Using HSE06@PBE in GPAW 26.7.0, I searched for the pressure at which the minimum direct gap of LaYGa2O6 (P4/mmm) equals 4.95 eV, within a tolerance of 0.01 eV. For the structures themselves, I relied on an earlier relaxation with PBE. The calculations can only be carried out at 0, 3, 6 and 12 GPa, so the answer is limited to these settings.

I began at 0 GPa, which gave 4.89 eV. 3 GPa was tried next, because the first run, made at the end of the range of settings, gave a value that was too low and left candidates on one side only. It gave 4.92 eV. Drawing a straight line through the last two results, one arrives at about 6.0 GPa. The closest setting available is 6 GPa, and it gave 4.95 eV. With this result the target is met within the tolerance, after three runs.